# Finding the share of Au replaced by Ni that gives AuSn (NiAs type) the density of states near the Fermi level we want

You wanted to know at which share of Au replaced by Ni AuSn (NiAs type) has a density of states near the Fermi level of 0.479 states/eV per atom, to within 0.008 states/eV per atom. I ran r2SCAN+rVV10 in the unnamed code at several settings to find out. The setup allows runs at 0, 16.7, 50, 83.3 and 100 %, but not at any other setting.

First I tried 50 % and got 0.423 states/eV per atom.

Since the value was too low and a single run gives no direction, I tried 100 % next and got 0.483 states/eV per atom. That was close enough, so the search ended after two runs.